Which of these 13 crystals that contain calcium has a longitudinal speed of sound of 7.150 km/s, within 0.100 km/s? We find out by calculating one candidate after another with SevenNet-l3i5 in SevenNet. Known beforehand, the mean atomic mass of the candidates:

```
candidate	structure	mean atomic mass (u)
SrCaZr2O6	Imm2	41
SrCaSn2O6	Fm-3m	46
Ca2AgO3	C2/m	39
BaCaZr2O6	Pmm2	46
Ca2TaBiO6	P2_1/c	57
Ca2ZrSnO6	Pm	39
CaHfO2F2	R3m	48
CaCdGeP2	P6_3mc	57
Ca2TiTeO6	C2/m	35
CaTi2PbO6	Pmm2	44
CaAl2C2	P-3m1	24
CaTaNb2O6	Amm2	50
CaHf2SnO6	Amm2	61
```

Earlier results on crystals that contain calcium link the two properties. Where the mean atomic mass is higher, the longitudinal speed of sound is mostly lower, and this guides which candidate to try.

Starting with CaAl2C2, we get a longitudinal speed of sound of 8.970 km/s. Since that is too high, we pick a crystal with a higher mean atomic mass, namely Ca2AgO3 at 39 u. It gives 5.578 km/s. The last two results, on a straight line, point to a mean atomic mass of about 32 u. Ca2TiTeO6 is closest with 35 u and gives 7.105 km/s. That matches the target of 7.150 km/s, so this crystal is the one, found after three runs.